The question addressed is at which pressure the lattice parameter a of YRh2Si2 (I4/mmm) reaches 3.9708 Å, within 0.0020 Å. This is answered by PBEsol calculations in VASP. Calculations can be carried out only at the following settings: 0, 2, 4 and 6 GPa.

A first run was made at 0 GPa, giving 4.0131 Å. With the value so far being too high, the search is moved towards 2 GPa, because pressure usually shortens the lattice parameters. This run gives 3.9984 Å.

A straight line through the last two runs reaches the target at about 5.8 GPa. The nearest available setting, 6 GPa, was run next and gave 3.9710 Å. The tolerance is met, so the search is ended here.